**A target minimum optical phonon frequency among crystals of space group R-3m**

Here there are 11 crystals of space group R-3m, and the goal is the one whose minimum optical phonon frequency comes to 129.13 cm⁻¹, within 5.00 cm⁻¹. Each candidate is calculated separately with r2SCAN, using the unnamed code. Here is the bulk modulus for each candidate, taken from earlier calculations:

```
candidate	bulk modulus (GPa)
Y2C	65.96
YCuO2	127.71
LaAgO2	99.15
ZrAlC2	204.10
Ta2Mo3	247.24
HfNbSi2	137.47
Nb2Mo3	231.65
AlIn	52.12
Y2ScGaN4	187.39
Al2PN	158.34
KInSe2	41.00
```

So, going by earlier results for crystals of space group R-3m, a higher bulk modulus mostly means a higher minimum optical phonon frequency, and that is how the candidate is chosen.

The first candidate is KInSe2, with a minimum optical phonon frequency of 91.61 cm⁻¹.

Since that is too low, LaAgO2, with a higher bulk modulus of 99.15 GPa, is next. Result: 84.26 cm⁻¹.

For LaAgO2 the rule of thumb fails, and the result drifts away from the target. So the bulk modulus isn't everything, and we carry on. We're below the target, so we pick Al2PN, whose bulk modulus of 158.34 GPa is higher. That gives 197.21 cm⁻¹.

Drawing a straight line through the last two points, the target should sit near a bulk modulus of 122.66 GPa. The closest remaining candidate is YCuO2, at 127.71 GPa, which gives 126.63 cm⁻¹.

So this is the crystal we were looking for.